## Finding a crystal with a chosen density among crystals of three elements

We calculate the density of 12 crystals of three elements one by one with rev-vdW-DF2 in CP2K until one reaches 5.1 g/cm³ within 0.2 g/cm³. We start from the known mean atomic mass of the candidates, listed below.

| candidate | mean atomic mass (u) |
|---|---|
| Ti5Pt3Si8 (Pm) | 65.58 |
| Hf2Si3Ge5 (I-4m2) | 80.44 |
| HfPtS4 (P2/m) | 83.64 |
| Au2ICl (P4mm) | 139.07 |
| Re4Te5S3 (P3m1) | 123.25 |
| GeSnSe2 (Pmc2_1) | 87.32 |
| Al2CdS4 (I-4) | 42.09 |
| Ta2SiGe (Pmmm) | 115.65 |
| TiRuP (P-62m) | 59.97 |
| Li2InAg (F-43m) | 59.14 |
| HfSeS (Cm) | 96.51 |
| ZrGeSb (P4/nmm) | 95.20 |

For crystals of three elements, earlier results link a higher mean atomic mass to a mostly higher density, and the search relies on this link. For the first candidate, ZrGeSb, the calculation yields 7.2 g/cm³. We continue with Ti5Pt3Si8, whose mean atomic mass is lower at 65.58 u, because the last result is too high. This yields 7.2 g/cm³. To bring the result down, we take a crystal with a lower mean atomic mass, namely Al2CdS4 at 42.09 u. Its result is 3.1 g/cm³. A straight line through the last two results crosses the target at a mean atomic mass near 53.55 u. We therefore calculate Li2InAg, whose mean atomic mass of 59.14 u is closest, and get 5.5 g/cm³. After four runs, the search ends without a match. The results so far and the rule that guides the search place the wanted crystal at a mean atomic mass between 42.09 u and 59.14 u, yet none of the untried candidates falls in this range. The closest result is that of Li2InAg, at 5.5 g/cm³.